For W3MoS8 (P-6m2), the pressure required for an effective electron mass of 0.514 mₑ within 0.005 mₑ is located by successive PBE+D3(BJ) runs in VASP 6.6.1. Calculations are available only at the following settings: 0, 1.5, 3 and 6 GPa.

An initial run at 6 GPa gives 0.459 mₑ.
With the first result, obtained at the end of the range, lying below the target, the remaining candidates all lie on one side. 1.5 GPa follows and yields 0.525 mₑ.
The target lies between the results at 1.5 GPa and 6 GPa. The intermediate setting 3 GPa gives 0.501 mₑ.
The search ends without a match. Adjacent settings 1.5 GPa and 3 GPa bracket the target of 0.514 mₑ, yet both results fall outside the tolerance. The nearest result is 0.525 mₑ, from 1.5 GPa, and a straight line between the two reaches the target near 2.2 GPa.